You wanted to know what strain along a shortest lattice vector under uniaxial stress brings the minimum direct gap of W2Se3S (single layer) to 2.03 eV, give or take 0.01 eV. I ran HSE06@PBE calculations in GPAW to find out. The structures had already been relaxed with PBE before any of these calculations. The set-up only allows runs at 0, +1, +2 and +3 %, so I can't check any intermediate values.

The first run, at 0 %, gave 2.07 eV. The first run used a setting at one end of the range, and its result was too high. That leaves only the settings on one side, so I tried +2 % next, which gave 1.97 eV. Drawing a straight line through the last two results gives about +0.8 % for the target. The closest setting I could use was +1 %, and there the result was 2.03 eV. That falls within the tolerance, so no further runs were needed.